Among 14 crystals of space group R3m, I want one whose shear modulus is 61.46 GPa, within 4.00 GPa. I run PET-MAD-S 1.6 in UPET, one candidate after another. From previous calculations, the candidates have the following volumes per atom:

<table>
<tr><th>candidate</th><th>volume per atom (Å³)</th></tr>
<tr><td>Ti3Nb2V2N7</td><td>9.621</td></tr>
<tr><td>VWCN</td><td>9.686</td></tr>
<tr><td>TaSi4Ge4C</td><td>19.290</td></tr>
<tr><td>Ti5W3C4</td><td>12.735</td></tr>
<tr><td>Mg3Hg2SeS4</td><td>24.742</td></tr>
<tr><td>NaAsTeSe</td><td>26.030</td></tr>
<tr><td>Cd2SnPb2S5</td><td>23.555</td></tr>
<tr><td>Zn4CdSeS4</td><td>21.297</td></tr>
<tr><td>Zn7Se3S4</td><td>20.904</td></tr>
<tr><td>In5Sb4As</td><td>33.588</td></tr>
<tr><td>ZrGeSn3C3</td><td>18.898</td></tr>
<tr><td>Zn2Cd2Te3Se</td><td>30.174</td></tr>
<tr><td>Al7Sb6As</td><td>28.567</td></tr>
<tr><td>ZnHg4Se5</td><td>28.314</td></tr>
</table>

My choice follows earlier results for crystals of space group R3m, in which the shear modulus is mostly lower where the volume per atom is larger.

1. I start with Zn7Se3S4. Its shear modulus comes out at 32.35 GPa.
2. Too low a result was obtained, and the next candidate, Ti5W3C4, was picked for its smaller volume per atom of 12.735 Å³. Its result is 61.43 GPa.

That is the crystal sought. I needed two runs to find it.